Which biaxial strain in the (001) plane brings the shear modulus of Sc3AlN4 (I4/mmm) to a set value?

The task is to find the biaxial strain in the (001) plane at which Sc3AlN4 (I4/mmm) has a shear modulus of 169.19 GPa, within 0.70 GPa. Calculations with PBEsol in Quantum ESPRESSO provide the answer. Only the settings -1, -0.5, 0, +0.5 and +1 % are available for runs.

At -1 %, the first calculation yields 172.87 GPa.

The first value is too high, and the setting behind it already lies at the edge of the range. The remaining candidates all lie on one side, and -0.5 % comes next. It yields 169.44 GPa. This lies within the tolerance, so the search stops.